A crystal with a substitution energy of -4.4 eV, to within 0.2 eV, is to be found among 15 aluminium-doped crystals. Each candidate is calculated in turn with r2SCAN in the unnamed code. Values of the change in volume per atom from earlier calculations are given below for all candidates.

```
candidate   crystal structure                      defect  change in volume (%)
Ta3Nb2C5                 R-3m  Al-doped, cell of 40 atoms                 -0.67
MgZnSiO4                 Imma  Al-doped, cell of 56 atoms                  0.26
Th2Sn3Bi3                R-3m  Al-doped, cell of 32 atoms                 -0.69
GaCd2AgTe4              I-42m  Al-doped, cell of 32 atoms                  0.02
Ga2SeS2                I4_1md  Al-doped, cell of 30 atoms                 -0.15
FeIr4                    I4/m  Al-doped, cell of 30 atoms                  0.26
CuGe2As3                   Cc  Al-doped, cell of 36 atoms                 -0.36
MgInAg2F7                Imma  Al-doped, cell of 44 atoms                 -2.83
Si2Ge2SnC                  Cm  Al-doped, cell of 36 atoms                 -1.73
ZrTiSi2Ge2                 C2  Al-doped, cell of 36 atoms                  0.50
GaBiTeO6                 P312  Al-doped, cell of 54 atoms                 -0.52
Fe                        fcc  Al-doped, cell of 27 atoms                 -0.15
Y2CN2O2              P6_3/mmc  Al-doped, cell of 42 atoms                  2.62
SiC                    P6_3mc  Al-doped, cell of 32 atoms                  1.04
Ge15Sn                   P3m1  Al-doped, cell of 48 atoms                 -0.08
```

In the earlier results for aluminium-doped crystals, the substitution energy was mostly higher for crystals whose change in volume per atom is larger. This trend guided the order in which candidates were examined. The first candidate is Al-doped Si2Ge2SnC, and its substitution energy comes out as -1.2 eV. A crystal with a smaller change in volume per atom is required, as the last value is too high. Al-doped MgInAg2F7, whose change in volume per atom is -2.83 %, yields -4.3 eV. The target -4.4 eV is thereby met, so this crystal was taken as the one looked for.